## Finding the pressure that gives a target lattice parameter a for SiC (zinc blende)

Calculations with MEAM in LAMMPS were used to find the pressure at which the lattice parameter a of SiC (zinc blende) is 4.3546 Å, within 0.0020 Å. The setting can only take the values 0, 2, 4 and 6 GPa.

I began at 4 GPa and got 4.3351 Å.
Current result: too low. Pressure usually shortens the lattice parameters, so the correction points one way, and 2 GPa is the next run. It gives 4.3471 Å.
From a linear estimate the target lies at about 0.8 GPa, so next is 0 GPa, the closest available. It gives 4.3595 Å.
Between 0 GPa and 2 GPa there is no other available setting, and the target, 4.3546 Å, lies between their results without either one being within the tolerance. 0 GPa comes closest with 4.3595 Å. Interpolating linearly gives roughly 0.8 GPa for the target.